Calculations with MACE-MPA-0 in MACE 0.3.16 determine the share of Tl replaced by K at which TlBiS2 (R-3m) has a maximum zone-centre vibration frequency of 237.1 cm⁻¹, to within 0.8 cm⁻¹. The available settings are limited to 0, 33.3, 66.7 and 100 %.

The search begins at 0 %, with a result of 221.5 cm⁻¹. The first run used the setting at one end of the range, and its value came out too low. That leaves only the settings on one side, so 66.7 % is tried next. It gives 231.3 cm⁻¹. Right direction, too short a step. The next run, at 100 %, gives 237.0 cm⁻¹. The target was 237.1 cm⁻¹. This result is within tolerance, and the search stops here.

The following table lists each of the runs above in the order in which they were carried out.

| share replaced (%) | max. vibration at Γ (cm⁻¹) |
|---|---|
| 0 | 221.5 |
| 66.7 | 231.3 |
| 100 | 237.0 |